Finding the biaxial strain in the (100) plane that gives BaSi6N8 (Imm2) the wanted effective hole mass

Our question is this: which biaxial strain in the (100) plane brings the effective hole mass of BaSi6N8 (Imm2) to 1.66 mₑ, to within 0.01 mₑ? To find out, we run calculations with PBE in VASP 6.6.1. We can only run the calculations at the following settings: -1, -0.5, 0, +0.5 and +1 %. Values in between are not available.

The first run, at 0 %, gives 1.75 mₑ. Since the value is too high and we do not yet know which way to go, we add a run at -1 %, which gives 1.86 mₑ. The linear estimate from the last two runs is about +0.82 %. The closest setting we can use is +1 %, which gives 1.66 mₑ. We have hit the target of 1.66 mₑ closely enough, so no more runs are needed. In total the search took three runs.

Below you will find all of the runs above, listed in the order in which they were done.

```json
[
  {"strain (%)": 0, "hole mass (mₑ)": 1.75},
  {"strain (%)": -1, "hole mass (mₑ)": 1.86},
  {"strain (%)": 1, "hole mass (mₑ)": 1.66}
]
```